# Search over share of N replaced by P for a wanted lattice parameter c of Hf5CN4 (I4/m)

This search looked for the share of N replaced by P that brought the lattice parameter c of Hf5CN4 (I4/m) to 4.9507 Å, with a tolerance of 0.0200 Å, using r2SCAN in VASP 6.6.1. The workflow allowed runs at 0, 25, 50, 75 and 100 % and at no other settings.

Starting at 75 %, the calculated value was 5.0125 Å. Being too high, the first result alone did not indicate which way to move. A second run at 25 % gave 4.7187 Å. Since the target fell between the values at 25 % and 75 %, 50 % was chosen next. It gave 4.8969 Å. The target of 4.9507 Å fell between the results of 50 % and 75 %, two neighbouring settings, and neither result was within the tolerance. The search therefore ended without a match. Of the two, 50 % came closest, with 4.8969 Å. Interpolating linearly between the two results gave an estimate of about 62 % for the target.

All runs were recorded in the following table in the sequence in which they were made.

| share replaced (%) | c (Å) |
|---|---|
| 75 | 5.0125 |
| 25 | 4.7187 |
| 50 | 4.8969 |